Goal: find the share of Zn replaced by Hg that gives ZnTe (zinc blende) a mean nearest-neighbour distance of 2.703 Å, to within 0.005 Å. Each run is a PET-OMAD-S calculation in UPET 0.3.1. The search is limited to 0, 25, 50, 75 and 100 %. Runs at other settings are not possible.

We start at 25 %. The result is 2.661 Å. This is too low. One run does not show which way to go, so we try 50 %. It gives 2.689 Å.

Still short of the target. We go on to 75 %, which gives 2.714 Å. Between 50 % and 75 % there is no further setting to try. Their results enclose the target of 2.703 Å, yet neither meets the tolerance. The best is 75 %, at 2.714 Å. A linear estimate puts the target at about 64 %.